Crystals of space group Pmm2: a search by formation energy

Which of these 14 crystals of space group Pmm2 has a formation energy of -3.8301 eV/atom, within 0.1000 eV/atom? We calculate the formation energy for one candidate at a time, using LDA in VASP.

Each candidate's mean nearest-neighbour distance is known from earlier calculations, as shown in this table:

<table>
<tr><th>candidate</th><th>mean nearest-neighbour distance (Å)</th></tr>
<tr><td>ScNbPb2O6</td><td>2.03</td></tr>
<tr><td>HfTa2NbSi4</td><td>2.64</td></tr>
<tr><td>InAg2Sb</td><td>2.87</td></tr>
<tr><td>Ni3Pd</td><td>2.46</td></tr>
<tr><td>TiVSi2</td><td>2.56</td></tr>
<tr><td>In2Cu3Ag3</td><td>2.69</td></tr>
<tr><td>Si4Ge3Sn</td><td>2.41</td></tr>
<tr><td>Ga4AsP3</td><td>2.35</td></tr>
<tr><td>Zn2Hg2Te2SeS</td><td>2.49</td></tr>
<tr><td>ZrHf2TiO8</td><td>1.99</td></tr>
<tr><td>Ag3Au3Sn2</td><td>2.90</td></tr>
<tr><td>CoRu3</td><td>2.54</td></tr>
<tr><td>AlGaIn2SbAs3</td><td>2.52</td></tr>
<tr><td>ZrHfPb2O6</td><td>2.12</td></tr>
</table>

Earlier results for crystals of space group Pmm2 show that those with a larger mean nearest-neighbour distance mostly have a higher formation energy. We use this to guide our choice.

First we calculate HfTa2NbSi4 and get a formation energy of -0.3820 eV/atom. To bring the value down, we go to a crystal with a smaller mean nearest-neighbour distance: ZrHf2TiO8, at 1.99 Å. This gives -3.7670 eV/atom. This crystal matches the target of -3.8301 eV/atom, so we are done after two runs.